Finding the share of Hf replaced by Ti that gives ZrHf3S8 (P2/m) a chosen lattice parameter c

Here we look for the share of Hf replaced by Ti at which the lattice parameter c of ZrHf3S8 (P2/m) equals 11.1702 Å, within 0.0200 Å, based on LDA calculations in SIESTA. Runs are available only at the following settings: 0, 33.3, 66.7 and 100 %.

The first run, at 66.7 %, gives 11.0738 Å. The value is below the target, and a single run cannot tell the direction. A second run at 100 % gives 10.9522 Å.

From a straight line through the two latest results, the target should be reached at roughly 40 %. At 33.3 %, the nearest setting available, the result is 11.1640 Å. That is within the tolerance of the target, so the search ends after three runs in total.